### Tuning the mean nearest-neighbour distance of NbCrN2 (P4/mmm) through the strain along [100] under uniaxial stress

In this example we search for a value of the strain along [100] under uniaxial stress. At that value, the mean nearest-neighbour distance of NbCrN2 (P4/mmm) should be 2.1190 Å, give or take 0.0006 Å. We use PBEsol in Quantum ESPRESSO for every run. Keep in mind that only a few settings are available. They are -3, -1.5, 0, +1.5 and +3 %.

Let us start with 0 %. The result is 2.1135 Å. The result is below the target. We do not yet know the direction to move. We try +1.5 % and get 2.1103 Å. A linear estimate from the last two runs points to about −2.6 %. We cannot use that exact value. The closest setting is −3 %, and it gives 2.1190 Å. We have hit the target within the tolerance. The search is over.